**Finding the pressure at which AlN (wurtzite) has the density we want**

The goal is a density of 3.34 g/cm³ for AlN (wurtzite), within 0.01 g/cm³. We look for the pressure that gives it. The runs use PBE in CP2K. There are runs at 0, 2, 4 and 8 GPa. Those are the only settings we can use.

First try: 0 GPa. That gives 3.21 g/cm³. Right now we are too low. From physics, pressure raises the density. So the next run should use 2 GPa. That run gives 3.24 g/cm³. Use the last two points for a linear estimate. That gives about 8.7 GPa. The available setting nearest to it is 8 GPa, with 3.34 g/cm³. This is close enough to 3.34 g/cm³. We are done, after three runs.